The biaxial strain in the (010) plane at which CaSO4 (Cmcm) reaches a chosen volume per atom

The aim of this search is to find the biaxial strain in the (010) plane at which the volume per atom of CaSO4 (Cmcm) reaches 11.79 Å³, within 0.04 Å³. The question is answered with PBEsol calculations in VASP. The calculations are possible at the settings -4.5, -3, -1.5 and 0 % and at no others.

Starting at 0 %, the calculation returns 12.62 Å³. So far the value is too high. Since stretching a crystal usually gives it more volume, the next setting should lie on the side that corrects this, and -1.5 % was chosen. It gave 12.34 Å³. Drawing a straight line through the last two runs places the target near -4.4 %. The closest setting that can be used is -4.5 %, and there the result is 11.82 Å³. With this result the target of 11.79 Å³ is met within the tolerance, and the search ends.